Search for the pressure that yields a specified volume per atom in ZnSn2Pb3S6 (P4mm)

Calculations with r2SCAN, performed in VASP 6.6.1, are used to find the pressure that brings the volume per atom of ZnSn2Pb3S6 (P4mm) to 24.19 Å³ within 0.04 Å³. The set of settings for which runs are possible is limited to 0, 0.5, 1 and 1.5 GPa.

The initial run is performed at 0 GPa and gives 24.95 Å³.

It is known that pressure lowers the volume per atom. With the value so far too high, 1 GPa was therefore calculated next, giving 24.41 Å³.

Assuming a linear dependence between the last two points, the target would be reached at about 1.41 GPa. At 1.5 GPa, the nearest setting available, 24.18 Å³ is obtained.

The target value, 24.19 Å³, is thus reached within the tolerance, and the search was stopped.